For LiGaS2 (I-42d), the aim is an effective hole mass of 0.582 mₑ, within 0.006 mₑ. The question is what share of S replaced by Se gets there, and r2SCAN calculations in the unnamed plane-wave code answer it. The calculations can only be run at a fixed set of settings: 25, 50, 75 and 100 %.

At 25 %, the starting point, the result is 0.607 mₑ.
With the first run at a limit of the range and its value too high, the remaining candidates all lie on one side. Trying 75 % next gives 0.528 mₑ.
The last two points, joined by a straight line, suggest about 41 %. Taking the nearest setting, 50 %, the result is 0.579 mₑ.
Close enough: the search is complete.

The table that follows gathers every run in this search, from first to last.

| share replaced (%) | hole mass (mₑ) |
|---|---|
| 25 | 0.607 |
| 75 | 0.528 |
| 50 | 0.579 |